This section identifies which of 9 crystals that contain magnesium has a volume per atom of 23.536 Å³, within 0.500 Å³. The volume per atom is calculated for one candidate at a time with PBEsol in Quantum ESPRESSO. For each candidate, the mean atomic mass is available in advance:

```
candidate           mean atomic mass (u)
Mg2ZnS3 (P-3m1)                     35.0
Mg2P2O7 (C2/m)                      20.2
BaMgZrTiO6 (F-43m)                  39.7
Mg3HgTe4 (R3m)                      98.0
Mg3ZnS4 (P4/mmm)                    33.3
MgFeO3 (R-3)                        25.6
Mg5Pb (R32)                         54.8
MgZrHfPbO6 (I-4)                    59.7
Mg3SeS2 (P-6m2)                     36.0
```

Among crystals that contain magnesium, a higher mean atomic mass has in earlier results mostly gone together with a larger volume per atom, and the selection follows this relation. Mg3ZnS4 is taken first and gives 16.961 Å³. A result below the target calls for a crystal with a higher mean atomic mass. The next candidate, Mg5Pb (54.8 u), gives 23.299 Å³. With its result inside the tolerance, this crystal is the one sought, and no further candidates are examined.